Goal: find among 13 crystals that contain phosphorus one with a formation energy of -0.514 eV/atom within 0.050 eV/atom. Candidates are calculated one after another using PBE in Quantum ESPRESSO 7.5. Candidates and their known mean atomic mass:

| candidate | mean atomic mass (u) |
|---|---|
| LaCuPCl (R3m) | 67.2 |
| Al4Ga4P7N (Cm) | 38.6 |
| Al5As4P (Imm2) | 46.6 |
| In4Sb2AsP (P1) | 101.1 |
| Al3InAsPN2 (Pm) | 41.2 |
| GaIn2P3 (Cc) | 65.4 |
| Au2PbP2 (Cmcm) | 132.6 |
| Cu2GeSbP (P4mm) | 70.5 |
| CsNiP3O9 (R3) | 30.6 |
| K4Li2AsP (Amm2) | 34.5 |
| InBAsP (P3m1) | 57.9 |
| In6SbAs2P3 (P3m1) | 87.8 |
| NbP (I4_1md) | 61.9 |

Guide for this search: among crystals that contain phosphorus, those with a higher mean atomic mass mostly have a higher formation energy. This comes from earlier results.

The first candidate is In6SbAs2P3. Its formation energy comes out as -0.184 eV/atom. The result is above the target. Cu2GeSbP has a lower mean atomic mass (70.5 u) and is tried next. It gives 0.130 eV/atom. Cu2GeSbP went the wrong way. So the mean atomic mass alone does not decide the result. The search continues. As the result exceeds the target, we turned to Al4Ga4P7N, whose mean atomic mass is lower (38.6 u). The calculated value is -0.473 eV/atom. Target met by Al4Ga4P7N: -0.473 eV/atom. Runs made: three runs.